Among 14 crystals that contain tellurium, I looked for a band gap of 3.89 eV to within 0.09 eV, calculating one candidate at a time with HSE06@PBE in GPAW 26.7.0. The atomic positions and cells had been relaxed with PBEsol before I ran these calculations. Here is the mean atomic mass of each candidate, known in advance:

| candidate | structure | mean atomic mass (u) |
|---|---|---|
| KGaTeS | R3m | 67 |
| MgZnTe2 | Cm | 86 |
| TeSO6 | R-3 | 32 |
| InTlTeSe | Ima2 | 131 |
| HfGeTe4 | Cmc2_1 | 127 |
| AlGaTe3 | Cm | 96 |
| Na4TeO5 | P-1 | 30 |
| Ge6Te2Se3S | Pm | 80 |
| HfSnTe4 | I-4 | 135 |
| RbGa4Tl3Te4Se4 | C222 | 113 |
| MgZn3Te4 | P3m1 | 91 |
| Pb5Te3Se2 | C2/m | 158 |
| Ge3Sn2Te5 | C2/m | 109 |
| Zn2BeHgTe4 | C2 | 106 |

Earlier results for crystals that contain tellurium show that those with a higher mean atomic mass mostly have a smaller band gap, and I used this to guide my choice.

1. First up is MgZnTe2, with a band gap of 2.40 eV.
2. Since the value is too low, I chose TeSO6, with a mean atomic mass of 32 u, which is lower. The result is 2.80 eV.
3. That is too low, so next comes a crystal with a lower mean atomic mass: Na4TeO5, with 30 u. It gives 3.84 eV.

That value is what I was looking for, so the search ends with this crystal.